Selecting from crystals of space group P-62m that contain nitrogen by formation energy

Goal: among 10 crystals of space group P-62m that contain nitrogen, find one with a formation energy of -0.8519 eV/atom within 0.0200 eV/atom. Each candidate is calculated in turn with PET-OMat-S using UPET.

From earlier calculations, each candidate has a known volume per atom:

| candidate | volume per atom (Å³) |
|---|---|
| VN | 9.372 |
| NbV2N3 | 10.258 |
| Sc5GaN6 | 13.257 |
| TaNb5N6 | 10.900 |
| TaN | 11.559 |
| ZrHf2Ta3N6 | 11.199 |
| Y3Te3N | 28.415 |
| NbVCrN3 | 10.071 |
| Sc3Te3N | 24.597 |
| Hf2NbMo3N6 | 10.829 |

Guiding the choice is a trend from earlier results for crystals of space group P-62m that contain nitrogen: those with a larger volume per atom mostly have a lower formation energy.

With Sc3Te3N as the starting point, the result is -1.2190 eV/atom.

That is too low, so a crystal with a smaller volume per atom is next: Sc5GaN6, whose volume per atom is 13.257 Å³. It gives -1.5763 eV/atom.

Against expectation, Sc5GaN6 lands further from the target. Clearly volume per atom alone does not decide, and the search continues. Since the result falls short of the target, NbVCrN3 follows, with a smaller volume per atom of 10.071 Å³, and yields -0.8489 eV/atom.

With a result matching -0.8519 eV/atom, this crystal is the one looked for. It took three runs.